# Finding the right strain along [001] under uniaxial stress for a chosen mean nearest-neighbour distance in BaCaAu2Si2 (Pmm2)

Calculations with PBEsol, run in VASP, are used to find the strain along [001] under uniaxial stress that brings the mean nearest-neighbour distance of BaCaAu2Si2 (Pmm2) to 2.708 Å, allowing 0.002 Å either way. The choice is limited, as the calculations can be carried out only at -4.5, -3, -1.5 and 0 %.

The opening run is made at 0 % and returns 2.728 Å.

Because stretching a crystal usually moves its atoms apart, a value that is too high points towards -1.5 %. Running that setting yields 2.721 Å.

A linear estimate from the last two runs points to roughly -4.3 %, so the next run is at -4.5 %, the nearest available, giving 2.696 Å.

On a straight line through the last two points, the target falls at about -3.1 %. The closest setting we can use is -3 %, and it yields 2.708 Å.

This falls within the tolerance of the target, and the search ends after four runs.